The question here is which of 11 gold-doped crystals has a substitution energy of 4.757 eV, within 0.200 eV, with the substitution energy calculated for one candidate at a time at the PBEsol level in the unnamed code. As a starting point, the distance to the site's neighbours of every candidate is available from earlier calculations, and these values are given in the following table.

```
candidate    crystal structure                      defect  mean distance to neighbours (Å)
CuAgHgSiSe4                I-4  Au-doped, cell of 32 atoms                             2.59
PdPtSi2                 Pmc2_1  Au-doped, cell of 32 atoms                             2.70
AlCuPt2                 P4/mmm  Au-doped, cell of 32 atoms                             2.75
ZnGeN2                  Pna2_1  Au-doped, cell of 32 atoms                             2.22
Al4Ag3                  I4/mmm  Au-doped, cell of 35 atoms                             2.89
AlPt3                   I4/mcm  Au-doped, cell of 32 atoms                             2.78
InGaZnO4                   R3m  Au-doped, cell of 28 atoms                             2.21
ZnCd3Te2S2                Cmm2  Au-doped, cell of 32 atoms                             2.59
CuSn                 NiAs type  Au-doped, cell of 32 atoms                             2.73
ZnCuAgSnTe4                I-4  Au-doped, cell of 40 atoms                             2.69
ZnCdO2                    R-3m  Au-doped, cell of 28 atoms                             2.37
```

Since earlier results for gold-doped crystals show that those with a larger distance to the site's neighbours mostly have a lower substitution energy, the distance to the site's neighbours of each candidate offered a guide to where its substitution energy would lie.

The first calculation, for Au-doped CuAgHgSiSe4, returns 0.770 eV.

The value lies below the target, which points to a candidate whose distance to the site's neighbours is smaller. For Au-doped InGaZnO4, with 2.21 Å, the result is 4.814 eV.

This crystal is therefore the one that was sought, and the search ended there.